**On the biaxial strain in the (0001) plane required for a given density of states near the Fermi level of Co5NiPd2 (P3m1)**

The aim was a density of states near the Fermi level of 0.990 states/eV per atom for Co5NiPd2 (P3m1), to within 0.005 states/eV per atom, by adjusting the biaxial strain in the (0001) plane. The calculations used PBE in SIESTA. The geometries used here come from an earlier relaxation with LDA. Please keep in mind that only -3, -1.5, 0, +1.5 and +3 % can be computed. Intermediate settings are not accessible.

At 0 %, the calculation gives 0.925 states/eV per atom. This falls short of the target. To find out which direction raises it, a second run at +1.5 % was made, giving 0.951 states/eV per atom. A straight line through the last two runs reaches the target at about +3.8 %. The nearest available setting is +3 %, which gave 0.990 states/eV per atom. With the result inside the tolerance, the search stops at this point.